Searching among crystals that contain aluminium for a crystal with a set band gap

Among 11 crystals that contain aluminium, I look for one whose band gap is 6.1 eV within 0.2 eV. Each candidate gets its own PBE0 calculation in VASP 6.6.1. I took the structures from an earlier relaxation with PBEsol.

For every candidate, the mean atomic mass is known in advance and given below.

```
candidate,structure,mean atomic mass (u)
Al2GaSb3,I-4m2,81.49
KAlF4,P4/mbm,23.68
SrAl2PbO6,R32,44.48
AlIn3As4,P-43m,83.89
Y2AlInN4,P3m1,46.96
AlB2As3,I-4m2,45.56
Al5InN6,C2/m,27.81
Ti3AlN,Pm-3m,36.92
InAlSb2,F-43m,96.33
AlGa4In2P7,Imm2,53.74
YSc4AlInN7,Cm,36.33
```

For crystals that contain aluminium, earlier results link a higher mean atomic mass to a lower value of band gap in most cases. I pick candidates with this in mind.

The first candidate is SrAl2PbO6, with a band gap of 1.6 eV. Since this falls short, the next candidate should have a lower mean atomic mass. I choose KAlF4, at 23.68 u, and get 10.2 eV. Linear estimate from the last two runs: a mean atomic mass of about 33.60 u. Of those left, YSc4AlInN7 (36.33 u) is nearest and gives 2.4 eV. Drawing a straight line through the last two points, I expect the target near a mean atomic mass of 30.33 u. I take Al5InN6, at 27.81 u the nearest one left, and get 5.5 eV. I did not find a suitable crystal. Based on the results and the guiding rule, the target of 6.1 eV calls for a mean atomic mass between 23.68 u and 27.81 u, and the candidates not yet computed all lie outside that range. Over four runs, the closest result was for Al5InN6, with 5.5 eV.